### Poisson's ratio of SnO2 (rutile) as a function of biaxial strain in the (001) plane

The Poisson's ratio of SnO2 (rutile) was to be brought to 0.314, within 0.001, by choice of the biaxial strain in the (001) plane. The runs used PBEsol in Quantum ESPRESSO 7.5. The set of settings was fixed in advance at -1.5, -1, -0.5 and 0 %, so runs could be made at these values only.

A first run at 0 % gave 0.301.

With the first run already at the end of the available settings and its result too low, only one side was left to search. The run at -0.5 % followed and gave 0.306.

The last two runs, joined by a straight line, met the target near -1.30 %. The next run used -1.5 %, as near as was available, and gave 0.316.

The results at -1.5 % and -0.5 % bracketed the target. A run at -1 %, between them, gave 0.311.

The search ended without a match. The settings -1.5 % and -1 % are neighbours, and their results bracketed 0.314, yet both fell outside the tolerance. The nearest was -1.5 %, at 0.316. Linear interpolation between them placed the target at about -1.30 %.